Screening crystals with the half-Heusler structure for a target maximum zone-centre phonon frequency without LO shift

Among 9 crystals with the half-Heusler structure, the aim is a maximum zone-centre phonon frequency without LO shift of 296 cm⁻¹ within 4 cm⁻¹. Candidates are calculated one after another with HSE06 in VASP.

Earlier calculations give the following values of bulk modulus for the candidates.

```
candidate,bulk modulus (GPa)
TiIrSb,173
TaIrGe,221
NbRuP,227
NbRuAs,212
NbRuBi,175
TaIrSn,204
ZrIrSb,169
TaIrSi,237
HfIrSb,176
```

Among crystals with the half-Heusler structure, a higher bulk modulus has mostly gone with a higher maximum zone-centre phonon frequency without LO shift in earlier results, and the search uses this as a guide. Starting with TaIrSn, the calculation gives 202 cm⁻¹. Too low. Moving to a higher bulk modulus, the next choice is NbRuP (227 GPa), which yields 297 cm⁻¹. The target of 296 cm⁻¹ is met within the tolerance by this crystal, and no further candidates are needed.